### Which share of In replaced by Al gives In8Sb7As (Fmm2) the wanted Poisson's ratio

This search looks for the share of In replaced by Al at which the Poisson's ratio of In8Sb7As (Fmm2) comes to 0.296, within 0.002, using PET-OMAD-S in UPET. The search is limited to the settings 25, 50, 87.5 and 100 %.

The first run, at 87.5 %, gives 0.269. This is too low, and one run does not show which way to move, so the second run goes to 100 %. It gives 0.264. The last two runs, joined by a straight line, point to roughly 20 %. At 25 %, the nearest available setting, the result is 0.295. With the result inside the tolerance around the target of 0.296, the search finishes after three runs.